This entry records a search among 8 crystals that contain cadmium for one with an elastic constant C44 of 18.3 GPa, to within 0.9 GPa. Candidates are calculated one after another using r2SCAN in the unnamed plane-wave code.

For each candidate, the volume per atom is available from earlier work and is summarised here.

| candidate | volume per atom (Å³) |
|---|---|
| Be3CdSeS3 (R3m) | 17.5 |
| Cd3Br4F2 (I4/mmm) | 30.1 |
| Cd4TeSe3 (P3m1) | 30.4 |
| Cd5HgSe3S3 (P3m1) | 27.2 |
| CdP2 (I4_122) | 22.4 |
| CdTe (wurtzite) | 35.3 |
| MgCd2Se2S (I-4m2) | 26.8 |
| Li2CdSiS4 (I-4) | 20.8 |

In earlier work on crystals that contain cadmium, crystals with a larger volume per atom have mostly shown a lower elastic constant C44. The next candidate is chosen with this in mind.

Starting with Cd3Br4F2, the result was 3.8 GPa. The value lies below the target. The next calculation was for CdP2, which has a smaller volume per atom (22.4 Å³), and the result was 41.4 GPa. A linear estimate from the last two results placed the target at a volume per atom of about 27.1 Å³. The nearest candidate left was Cd5HgSe3S3 (27.2 Å³), which gave 13.5 GPa. Drawing a straight line through the previous two results pointed to a volume per atom of about 26.4 Å³. Among those left, MgCd2Se2S (26.8 Å³) was closest. Its result was 24.2 GPa. The search ends here without a match. On the results so far and the rule that guided the search, the wanted crystal should have a volume per atom between 26.8 Å³ and 27.2 Å³, yet none of the untried candidates falls in that range. The closest result was that of Cd5HgSe3S3, at 13.5 GPa.